We sought the biaxial strain in the (110) plane at which the mean nearest-neighbour distance of AlB3N4 (P-4m2) reached 1.642 Å to within 0.002 Å, using GFN1-xTB calculations in tblite. Runs were possible only at -3, -1.5, 0, +1.5 and +3 %.

At 0 %, the first result was 1.632 Å. Because stretching a crystal usually moves its atoms apart, and the value so far was too low, we moved to +1.5 %. It gave 1.642 Å. This was within the tolerance, and the search ended after two runs.